Which of the crystals that contain selenium has the minimum direct gap we need

To find which of 11 crystals that contain selenium has a minimum direct gap within 0.060 eV of 2.680 eV, I calculated the candidates in turn with HSE06@PBE, using GPAW 26.7.0. Before these calculations I had relaxed the crystal structures with LDA.

For guidance I used the known mean atomic mass of each candidate, given in this table.

```
candidate           mean atomic mass (u)
K2SeBr6 (Fm-3m)                       71
Cd8Se7S (Pm)                          93
Al2GaInSe6 (R3)                       71
Mg4TeSe2S (Amm2)                      52
Zn4PbSe5 (Imm2)                       86
ZnPbTeSe (P3m1)                      120
Cs2Hg2Sb2SeS5 (Cm)                    96
CdSe (zinc blende)                    96
K2CdSe2O6 (R-3m)                      40
Mg2HgSeS2 (Cm)                        65
Cs2RbTaSe8 (I-42m)                    97
```

The choice was guided by earlier results on crystals that contain selenium: those with a higher mean atomic mass mostly have a smaller minimum direct gap.

For Cs2RbTaSe8, my first calculation, I got 1.943 eV. Too low. Next I took Cd8Se7S, whose mean atomic mass is lower (93 u), and got 1.568 eV. With Cd8Se7S I ended up further from the target, which the rule of thumb didn't predict. Other factors besides mean atomic mass must matter. I kept going. As the last result was too low, the search moved to a lower mean atomic mass and took Al2GaInSe6 (71 u), giving 1.292 eV. Al2GaInSe6 went the wrong way, contrary to what I expected from its mean atomic mass. So mean atomic mass is only part of the picture, and I continued. As the last result was too low, the search moved to a lower mean atomic mass and took K2CdSe2O6 (40 u), giving 5.646 eV. The last two points, on a straight line, suggest a mean atomic mass of about 61 u. Among those left, Mg2HgSeS2 is nearest with 65 u. It came out at 2.659 eV. That makes this the crystal I was after, matching 2.680 eV closely enough.